## Finding the pressure at which MgSe (rock salt) reaches a target band gap

We sought the pressure at which the band gap of MgSe (rock salt) reaches 2.585 eV, within 0.007 eV, using r2SCAN calculations in VASP 6.6.1. Within this study, runs can be made at 0, 1.5, 3, 4.5 and 6 GPa and at no other setting.

A first calculation at 1.5 GPa results in 2.487 eV. To establish a direction after this too-low value, we calculated at 4.5 GPa, obtaining 2.552 eV. The linear estimate from the last two runs is about 6.0 GPa. Choosing the nearest setting, 6 GPa, gives 2.581 eV. The result agrees with the target of 2.585 eV within the tolerance, so the search stopped here.